## Selecting among crystals that contain cadmium by effective hole mass

The task is to find a crystal with an effective hole mass of 0.605 mₑ, within 0.010 mₑ, among 14 crystals that contain cadmium. Each candidate is calculated separately with r2SCAN in VASP 6.6.1. For each candidate, the band gap is already known from previous calculations. The table below shows these values.

\begin{tabular}{lr}
\hline
candidate & band gap (eV) \\
\hline
Sr2Mg3CdBi2Sb2 (Cm) & 1.02 \\
MgCd3S4 (Amm2) & 1.98 \\
CdPbSeS (I-4m2) & 0.31 \\
Zn3CdHg2S6 (P1) & 1.34 \\
Mg2ZnCdS4 (Cm) & 2.65 \\
Ga2CdSe4 (I-4) & 1.93 \\
Zn3CdSe3S (R3m) & 1.68 \\
Mg3Zn2BeCd2S8 (Cmm2) & 2.96 \\
Cd6Te5Se (Cm) & 1.01 \\
Cd6Te4SeS (P3) & 0.86 \\
BeCd2SeS2 (P3m1) & 1.41 \\
CdAg2HgAs2S6 (P1) & 1.64 \\
Cd2Pb3Se5 (C2/m) & 0.75 \\
Cd3SeS2 (R3) & 1.37 \\
\hline
\end{tabular}

Earlier results for crystals that contain cadmium show that those with a larger band gap mostly have a larger effective hole mass. This trend guides the choice of the next candidate. The first candidate is MgCd3S4. Its effective hole mass comes out as 0.488 mₑ. Since the value is too low, the next candidate should have a larger band gap. For Mg2ZnCdS4 (2.65 eV), the result is 0.536 mₑ. The next candidate, Mg3Zn2BeCd2S8, has a larger band gap of 2.96 eV, since the last result was too low. It gives 0.611 mₑ. With this result the target is met within the tolerance. This crystal is the answer, and the search took three runs.